The task is to find, among 13 crystals of space group P4/mmm, one with a mean nearest-neighbour distance of 2.5628 Å, give or take 0.0400 Å. Each candidate is calculated in turn with MACE-MPA-0 in MACE 0.3.16.

Before any calculation, the mean atomic mass of every candidate is at hand:

```
candidate   mean atomic mass (u)
Cu6PbSb                     88.8
VWN2                        65.7
HfTi3                       80.5
ZrHfZn2O6                   49.6
NaCa2V3O10                  26.0
BaTi2PbS6                   63.3
TiGe2SnO6                   40.8
Ca3BN3                      24.7
Sr3Ti2PbO9                  47.3
Tl2BrCl                    131.0
InPbO2                      88.5
ScNbPb2O6                   64.8
GaCd2Ni3                    78.4
```

For crystals of space group P4/mmm, the mean atomic mass and the mean nearest-neighbour distance tend to rise together. Earlier results show that a higher mean atomic mass mostly means a larger mean nearest-neighbour distance. The search follows that hint.

The first calculation is for HfTi3. It yields 2.9064 Å.

The result is too high. The next pick is BaTi2PbS6, with a lower mean atomic mass of 63.3 u. It returns 2.5872 Å.

That makes this crystal the answer. It took two runs to find it.